This section asks one question. What biaxial strain in the (001) plane gives FeMoB (Fmmm) a volume per atom of 11.22 Å³, within 0.03 Å³? Runs with SevenNet-0 in SevenNet settle it. Only the settings 0, +1, +2 and +3 % are available for runs.

A first run at 0 % gives 10.87 Å³. A value that is too low calls for a change of setting. Since stretching a crystal usually gives it more volume, the change went toward +2 %. This gave 11.14 Å³. By a linear estimate from the last two runs, the target lies near +2.6 %. The closest setting is +3 %. Its result is 11.28 Å³. The search stops here with no match. The results for +2 % and +3 % enclose the target of 11.22 Å³, but neither is close enough. Of the two, +3 % is closer, with 11.28 Å³. A linear estimate puts the target at about +2.6 %.